Task: determine the pressure for which the lattice parameter a of Ag (fcc) equals 3.9445 Å to within 0.0090 Å, using EAM calculations in LAMMPS. Restrict the search to 0, 5, 10, 15 and 20 GPa, since these are the only settings at which runs can be carried out.

Run 1 at 0 GPa: 4.0896 Å. The value so far is too high. Since pressure usually shortens the lattice parameters, the next setting to try is 10 GPa, which gives 3.9801 Å. Linearly, the target would lie at about 13.3 GPa. The closest setting available is 15 GPa. It gives 3.9407 Å. That lies within the tolerance, and the search is complete after three runs.